The aim is to identify which of 11 crystals that contain selenium has a mean nearest-neighbour distance of 2.3062 Å within 0.0400 Å. Candidates are calculated one after another with MACE-MPA-0 in MACE.

Known values of the mean atomic mass for the candidates are collected in the table below.

\begin{tabular}{lrr}
\hline
candidate & structure & mean atomic mass (u) \\
\hline
Zn6Cd2Se3S5 & P3m1 & 63.39 \\
Cu2HgSnSe2S2 & Fmm2 & 83.56 \\
Pb6SeS5 & P-3m1 & 123.54 \\
Be2SeS & P-4m2 & 32.26 \\
MoTeSeO9 & Amm2 & 37.21 \\
Mg2InCuSe4 & Cm & 67.86 \\
Pb6Te5Se & P-3m1 & 163.35 \\
Pb3Te2Se & C2/m & 159.30 \\
ZnBeSe2 & R3m & 58.08 \\
CdPb6Te5Se2 & R3m & 153.68 \\
GaAgTeSe & P4mm & 96.04 \\
\hline
\end{tabular}

Among crystals that contain selenium, earlier results show that the mean nearest-neighbour distance is mostly larger where the mean atomic mass is higher. The candidates are chosen with this in mind. The search starts with Pb6SeS5, which gives 3.0206 Å. This result is above the target, so a crystal with a lower mean atomic mass is taken next: MoTeSeO9, whose mean atomic mass is 37.21 u. It gives 1.8661 Å. Drawing a straight line through the last two points, the target should sit near a mean atomic mass of 70.12 u. Mg2InCuSe4 is nearest among those left, with 67.86 u, and comes out at 2.5281 Å. A linear estimate from the last two results places the target near a mean atomic mass of 57.59 u. The closest remaining candidate is ZnBeSe2, at 58.08 u, which yields 2.3085 Å. This crystal is therefore accepted as the one looked for, and the search is concluded.